**The density of Ti2Nb3N5 (R-3m) as a function of biaxial strain in the (11-20) plane**

Our task is to find the biaxial strain in the (11-20) plane that brings the density of Ti2Nb3N5 (R-3m) to 7.21 g/cm³, within 0.01 g/cm³. Each trial is a calculation with MACE-MPA-0, run in MACE 0.3.16. Only a fixed set of settings can be run: -1, -0.5, 0, +0.5 and +1 %.

A first calculation at 0 % gives 7.13 g/cm³.

Here the result is too low. Since stretching a crystal usually lowers its density, we can tell where to look rather than guess. The next run uses -1 %, and it yields 7.21 g/cm³.

The result lies within the tolerance, so no further runs are needed.